This run series determines the share of P replaced by As at which the lattice parameter a of EuZn2P2 (P-3m1) reaches 4.078 Å, within 0.008 Å. Each run is a MACE-MPA-0 calculation in MACE. The available settings are limited to 0, 16.7, 66.7, 83.3 and 100 %.

At 66.7 %, the first run gives 4.179 Å.

The target is lower than this result. A second point is needed to find the direction. At 83.3 %, the value is 4.208 Å.

The linear estimate through the two latest points is 9 %. Rounded to an available setting, this is 16.7 %. The calculation there gives 4.104 Å.

Fitting a straight line to the last two runs gives an estimate of 0 %. The run is made at 0 %, the nearest available setting. The result is 4.081 Å.

This value lies within the tolerance. The search is complete after four runs.